At what pressure does the volume per atom of Mo2N (I4_1/amd) reach 10.70 Å³, within 0.10 Å³? Calculations with PBE in the unnamed code answer this. For this search, the available settings are -2, 0, 3, 7, 15, 30, 50 and 75 GPa. Values in between cannot be calculated.

We start at 15 GPa. The result is 11.56 Å³.

Our value is too high. Because pressure lowers the volume per atom, the search moves toward 75 GPa. That run gives 10.17 Å³.

The linear estimate from the last two runs is 52.1 GPa. Nearest to that is 50 GPa, which gives 10.65 Å³.

Close enough. The target of 10.70 Å³ is reached, and the search ends after three runs.